So we have 10 crystals that contain titanium to pick from. Target Debye temperature: 343.05 K, tolerance 10.00 K. Calculations are PET-OMat-S in UPET 0.3.1, one crystal at a time.

The table below shows the mean nearest-neighbour distance for each candidate. We have these from earlier calculations.

| candidate | structure | mean nearest-neighbour distance (Å) |
|---|---|---|
| TiCrWN3 | P3m1 | 2.09 |
| HfTi2V2N5 | R-3m | 2.12 |
| TiVNiGe | Pmn2_1 | 2.52 |
| ZrTiSi2 | Pmmm | 2.70 |
| Ti2MnRh | P4/mmm | 2.60 |
| Ti2CoW | P4/mmm | 2.65 |
| TiCo6Si6 | P6/mmm | 2.36 |
| TiV2C | Cmcm | 2.22 |
| Hf2TiCN2 | P3m1 | 2.21 |
| TiAlWC | P6_3mc | 2.28 |

For crystals that contain titanium, a larger mean nearest-neighbour distance mostly goes with a lower Debye temperature. That is what earlier results show. So it guides our choice.

1. For TiV2C, the Debye temperature is 616.70 K. That's our starting point.
2. That's above the target. We go for a larger mean nearest-neighbour distance: ZrTiSi2, with 2.70 Å. Result: 347.19 K.

That is close enough to 343.05 K. We are done after two runs.